Which strain along [110] under uniaxial stress yields a volume per atom of 12.503 Å³ (within 0.006 Å³) for ZnO (zinc blende)? We answer with MACE-MPA-0 calculations in MACE. The set of possible settings consists of -1.2, 0, +1.2 and +2.4 % and nothing in between.

At 0 %, the first calculation yields 12.425 Å³. We know that stretching a crystal usually gives it more volume. With the current value too low, this points to +2.4 %, which yields 12.503 Å³. We accept this result, since it falls within the tolerance around the target 12.503 Å³. The search ends after two runs.